### Control of the maximum zone-centre phonon frequency without LO shift of CdSe (zinc blende) through the biaxial strain in the (111) plane

Using PET-OMat-S in UPET, we searched for the biaxial strain in the (111) plane at which CdSe (zinc blende) has a maximum zone-centre phonon frequency without LO shift of 160.2 cm⁻¹, within 0.4 cm⁻¹. Only -1.5, -0.75, 0, +0.75 and +1.5 % are available as settings for the runs.

Starting at +1.5 %, we obtain 152.3 cm⁻¹. The first run, at one end of the range of settings, gave a value below the target. All remaining settings lay on one side of it. We therefore ran +0.75 % next, which gave 153.4 cm⁻¹. The value moved toward the target but did not reach it. The next run, at -0.75 %, gives 157.7 cm⁻¹. The linear estimate is -1.62 %. The nearest setting we can use is -1.5 %. It gives 160.3 cm⁻¹. This lies within the tolerance, which ends the search after four runs.